**Which of the crystals of space group I-42d has the wanted band gap?**

This search goes through 10 crystals of space group I-42d, calculating one band gap at a time with PBEsol in VASP, until one comes within 0.10 eV of 3.39 eV. The table below collects the formation energy of the candidates, taken from earlier calculations.

```
candidate  formation energy (eV/atom)
ZnSiSb2                        0.0588
MgSiN2                        -1.2918
Ga2SiS                        -0.2649
MgSnP2                        -0.2929
CdSiAs2                       -0.0949
Si2GeN4                       -0.8431
Mg2TeS                        -1.0948
BeSiN2                        -1.3725
CuSbN2                         0.4621
YGaN2                         -1.0134
```

For crystals of space group I-42d, a higher formation energy has mostly gone together with a smaller band gap in earlier results, and this helps us decide which candidate to try.

For YGaN2, the first candidate, the calculated band gap is 2.36 eV. Too low. The next choice is BeSiN2, with a lower formation energy of -1.3725 eV/atom, and it yields 3.41 eV. That is close enough to 3.39 eV, and the search among the crystals is complete.